# WS2 (R3m): finding the biaxial strain in the (0001) plane that gives the wanted strain normal to the plane

At what biaxial strain in the (0001) plane does the strain normal to the plane of WS2 (R3m) reach 0.8 %, within 0.1 %? We answer this with rev-vdW-DF2 calculations in VASP. Keep the available settings in mind. They are -2.4, -1.2, +1.2 and +2.4 %, and nothing in between.

Our first setting is −2.4 %. It gives 1.4 %. With the value too high, we look to what we know: a crystal that is stretched in a plane usually gets thinner across it. This points to +1.2 %, which gives −0.7 %. The linear estimate from the last two runs is about −1.4 %. The nearest setting is −1.2 %. There we get 0.7 %. The search ends here, after three runs, since this result meets the target within the tolerance.